We want the biaxial strain in the (001) plane at which K2Se (antifluorite) has a minimum direct gap of 2.301 eV, give or take 0.007 eV. I used PBE in SIESTA to find it. Any run would have to use one of -1.6, -0.8, 0, +0.8 and +1.6 %.

At 0 %, the first result is 2.344 eV. That lies above the target. A second run at +0.8 % was needed to find the direction. It gives 2.301 eV. That is close enough to the target of 2.301 eV, and I stopped there.